## BiSbSe3 (single layer): adjusting biaxial strain in its plane to reach a chosen minimum direct gap

This search fixes the biaxial strain in its plane for which BiSbSe3 (single layer) reaches a minimum direct gap of 1.07 eV, give or take 0.01 eV. Calculations: PBE, VASP. The setup allows runs at -1.2, 0, +1.2 and +2.4 % and at no other settings.

At +1.2 % the calculation returns 1.03 eV. The result lies below the target. To find out which way to go, we run at +2.4 % and get 0.98 eV. The linear estimate from the last two runs points to +0.2 %. We run at 0 %, the closest setting we have, and get 1.07 eV. With 1.07 eV at 0 %, the 1.07 eV target is met after three runs.